For Ni3AgSn2Sb (Cm), the task is to find the pressure at which the lattice parameter b comes to 4.00 Å, give or take 0.01 Å. The runs were done with PBEsol in VASP. Since the calculations can only be done at 0, 4, 8, 12 and 16 GPa, the question really comes down to which of these settings gets closest.

At 0 GPa, the starting point, the result is 4.11 Å.

The current result is too high, and pressure usually shortens the lattice parameters. Putting those two together, the next setting to try was 4 GPa. It gave 4.07 Å.

A straight line through the last two runs reaches the target at about 11.0 GPa. The nearest setting available is 12 GPa, which gives 4.00 Å.

This result is within the tolerance, which ends the search.